### A target minimum direct gap among crystals of three elements

Which of 11 crystals of three elements has a minimum direct gap of 0.873 eV, within 0.040 eV? To find out, I calculated the minimum direct gap with PBE+rVV10L in VASP for one candidate after another. I took the crystal structures as relaxed with rVV10 and did not relax them again. Here are the candidates with their mean atomic mass, which I had before the search.

| candidate | mean atomic mass (u) |
|---|---|
| CdSnO2 (P4mm) | 65.78 |
| ZnSnO2 (P4mm) | 54.02 |
| Cd3Sn5O8 (Cm) | 66.17 |
| GeSnS2 (Pmc2_1) | 63.86 |
| SnPbO2 (Cmc2_1) | 89.48 |
| GeSnSe2 (Pmc2_1) | 87.32 |
| CdSn3O4 (P4mm) | 66.57 |
| GeSnO2 (P4mm) | 55.83 |
| Mo2Te3Se (P3m1) | 108.95 |
| ZnSn3O4 (P4mm) | 60.69 |
| WMo3Te8 (Pmm2) | 124.37 |

In my earlier results for crystals of three elements, those with a higher mean atomic mass mostly have a smaller minimum direct gap. I used this to guide the choice, but only within crystals of three elements. For the first candidate, CdSnO2, I obtained 1.191 eV. To bring the value down, I turned to a crystal with a higher mean atomic mass. That was GeSnSe2, at 87.32 u, which gave 0.881 eV. Since this result is within the tolerance, I stopped here. This is the crystal the search was for.